A maximum zone-centre phonon frequency without LO shift of 611 cm⁻¹, within 20 cm⁻¹, is sought among 12 crystals of the NiAs type, calculating the candidates one by one with PBEsol in Quantum ESPRESSO.

The following table gives, for each candidate, the bulk modulus obtained in earlier calculations.

| candidate | bulk modulus (GPa) |
|---|---|
| NiTe | 121 |
| AlRh | 189 |
| ZrN | 265 |
| NiSb | 130 |
| PtSn | 148 |
| GaN | 219 |
| CoBi | 123 |
| TiAs | 128 |
| TiS | 155 |
| AlAg | 106 |
| AlN | 251 |
| RhTe | 146 |

Since earlier results for crystals of the NiAs type mostly pair a higher bulk modulus with a higher maximum zone-centre phonon frequency without LO shift, the search is steered accordingly.

The calculation for TiS, taken first, yields 362 cm⁻¹. This result is too low, so a crystal with a higher bulk modulus is taken next: GaN, with a bulk modulus of 219 GPa. It gives 599 cm⁻¹. This crystal matches the target, and the search ends here.